Finding a crystal with a set shear modulus among crystals that contain phosphorus

The question was which of 11 crystals that contain phosphorus has a shear modulus of 46.7 GPa, within 4.0 GPa. We calculated the shear modulus for one candidate at a time with PBEsol in VASP. From earlier calculations we had the following values of formation energy for the candidates.

| candidate | structure | formation energy (eV/atom) |
|---|---|---|
| InB3P4 | P-4m2 | -0.123 |
| In4BiP3 | P-43m | -0.072 |
| Al4Sb2AsP | P-42m | -0.256 |
| In3SbPN | P3m1 | 0.141 |
| Al4InAs3P2 | R3m | -0.404 |
| GaIn2P3 | Imm2 | -0.258 |
| TaNbP4 | Cm | -0.783 |
| AlIn2As2P | Cm | -0.285 |
| TaNb3P4 | C2 | -1.085 |
| Ga2InAsP2 | I-4m2 | -0.289 |
| Al2GaAsP2 | P3m1 | -0.464 |

Earlier results for crystals that contain phosphorus showed that those with a higher formation energy mostly have a lower shear modulus. This guided the choice of candidates. A first calculation for TaNbP4 gave 114.8 GPa. This was too high, so a crystal with a higher formation energy came next: In4BiP3, whose formation energy is -0.072 eV/atom. It gave 25.2 GPa. From a linear estimate through the last two results, the target lay near a formation energy of -0.243 eV/atom. Of the candidates left, Al4Sb2AsP came closest with -0.256 eV/atom. It gave 34.3 GPa. A straight line through the last two results put the target at a formation energy of about -0.507 eV/atom. The nearest remaining candidate was Al2GaAsP2 (-0.464 eV/atom), which gave 45.4 GPa. The result was within the tolerance, and the search ended with this crystal.